Which biaxial strain in the (110) plane gives TiO2 (P4_2/mnm) an in-plane stress of −21.4 GPa? A deviation of up to 2.0 GPa is accepted. The in-plane stress is calculated with LDA in VASP. Runs are possible only at -3, -1.5, +1.5 and +3 %.

At +3 %, the result is 16.8 GPa. The result is too high, and more stretching needs more tensile stress. So +1.5 % is the next setting. It yields 9.1 GPa. By a linear estimate, the target lies at about −4.4 %. The closest available setting is −3 %, and it gives −22.8 GPa. The target is −21.4 GPa, and this result lies within the tolerance. We stop here.